The task is to find, among 13 films that contain selenium, a crystal whose ionisation energy is 6.54 eV within 0.07 eV. Each candidate is computed in turn with r2SCAN+D3(BJ)-ATM in the unnamed plane-wave code.

Earlier calculations give the following values of mean nearest-neighbour distance for the candidates.

| candidate | crystal structure | film | mean nearest-neighbour distance (Å) |
|---|---|---|---|
| ZnHg2Te2Se(010) | – | 13 Å, Se at the surface | 2.60 |
| Sr3Ca3Ti6Se4O14(100) | – | 8 Å, Se at the surface | 2.09 |
| Nb2Se3(010) | P2_1/m | 5.2 Å | 2.52 |
| AlCuSe2(110) | I-42d | 8.0 Å | 2.35 |
| Bi2SeO6(110) | Ccce | 5.3 Å | 1.86 |
| InAgSe2(110) | I-42d | 6.4 Å | 2.55 |
| SrAlGaSe4(100) | P4/nbm | 11.5 Å | 2.51 |
| Na2Nb2SeO5(10-11) | – | 9 Å, Se at the surface | 2.03 |
| CuBSe2(110) | I-42d | 3.7 Å | 2.05 |
| Zr5Si5Se4O16(001) | – | 13 Å, Se at the surface | 1.81 |
| Rb2Se(110) | antifluorite | 23.0 Å | 3.43 |
| In2AgAsSe2(100) | I-4m2 | 8.5 Å | 2.58 |
| RuPSe(010) | P2_1/c | 5.9 Å | 2.31 |

To guide the choice, we use a trend from earlier results for films that contain selenium: those with a larger mean nearest-neighbour distance mostly have a lower ionisation energy.

A first calculation on ZnHg2Te2Se(010) returns 5.18 eV. Too low, then. Next is CuBSe2(110), whose mean nearest-neighbour distance of 2.05 Å is smaller, and it yields 5.83 eV. As the value falls short of the target, the next candidate should have a smaller mean nearest-neighbour distance. This is Bi2SeO6(110), at 1.86 Å, which gives 6.55 eV. Since this crystal meets the target, the search is complete after three runs.